The mean nearest-neighbour distance of InN (rock salt) is to be brought to 2.3290 Å, within 0.0030 Å, by varying the biaxial strain in the (001) plane. Each run is a MACE-MPA-0 calculation in MACE. Runs are possible only at the following settings: -2.25, -1.5, -0.75 and 0 %.

The first run, at -2.25 %, gives 2.2944 Å. The result so far is too low. As stretching a crystal usually moves its atoms apart, the search moves to -1.5 %, which yields 2.3120 Å. A linear estimate from the last two runs gives about -0.78 %. The next run uses the nearest setting, -0.75 %, and gives 2.3296 Å. The target 2.3290 Å is met within the tolerance, and the search ends.